### Tuning the mean nearest-neighbour distance of YAgTe2 (P-42_1m) by strain along [110] under uniaxial stress

Calculations with PBEsol in VASP 6.6.1 were used to determine at which strain along [110] under uniaxial stress the mean nearest-neighbour distance of YAgTe2 (P-42_1m) came to 2.891 Å, within 0.001 Å. Runs were possible at -2, -1, 0, +1 and +2 % and at no intermediate or further settings.

The search began at 0 %, which gave 2.887 Å.

The result up to this point had been too low. As stretching a crystal usually moves its atoms apart, +1 % lay on the side that should correct this, and it gave 2.891 Å.

This was within the tolerance, and the search ended there.